**Locating a chosen band gap within crystals of space group P3m1**

I looked for a crystal among 8 crystals of space group P3m1 with a band gap of 1.4 eV, within 0.1 eV, calculating the band gap for one candidate at a time with PBEsol+D3(BJ) in PySCF. The crystal structures had been relaxed with PBEsol before these calculations.

The table below gives the known mean atomic mass for every candidate.

| candidate | mean atomic mass (u) |
|---|---|
| Si3SnC4 | 31.4 |
| Si3PbC4 | 42.4 |
| Si3GeC4 | 25.6 |
| GaAlN2 | 31.2 |
| GaAlP2 | 39.7 |
| AlGa2Sb3 | 88.6 |
| Cd2AsCl | 83.8 |
| GaAlAs2 | 61.6 |

To choose among the candidates, I relied on earlier results for crystals of space group P3m1: in these, the band gap is mostly smaller where the mean atomic mass is higher.

1. The first candidate is GaAlN2, whose band gap comes out as 2.8 eV.
2. To bring the result down, I turned to GaAlAs2, which has a higher mean atomic mass of 61.6 u. Its result is 0.7 eV.
3. To raise the result, I turned to GaAlP2, which has a lower mean atomic mass of 39.7 u. Its result is 1.4 eV.

This crystal is therefore the one I was looking for.